**A target transverse speed of sound among crystals of three elements**

Which of 12 crystals of three elements has a transverse speed of sound of 1.706 km/s, within 0.100 km/s? We compute the transverse speed of sound one candidate at a time with PET-OMAD-S in UPET 0.3.1. Each candidate's mean nearest-neighbour distance, from earlier calculations:

```
candidate          mean nearest-neighbour distance (Å)
AlGa3P4 (P3m1)                                    2.36
TiTaW2 (Pmmm)                                     2.75
W3MoN4 (P-6m2)                                    2.17
Ta2NbB6 (R-3m)                                    2.00
CdHgP4 (F222)                                     2.33
InAlSb2 (R3m)                                     2.70
SrCd2Ge2 (I4/mmm)                                 2.80
AlB2N3 (P3m1)                                     1.61
Y3GaN4 (P-4m2)                                    2.16
Nb4CN (P2_1/m)                                    2.16
SiSn2C5 (R3m)                                     1.76
TiNbGe2 (Cmmm)                                    2.59
```

Earlier results show that, for crystals of three elements, the transverse speed of sound is mostly lower when the mean nearest-neighbour distance is larger. This guides which candidate comes next.

For InAlSb2, the first candidate, the result is 2.222 km/s.

Too high. Next is SrCd2Ge2, with the larger mean nearest-neighbour distance of 2.80 Å, giving 1.629 km/s.

The result is within tolerance, so this is the crystal sought, and the search ends after two runs.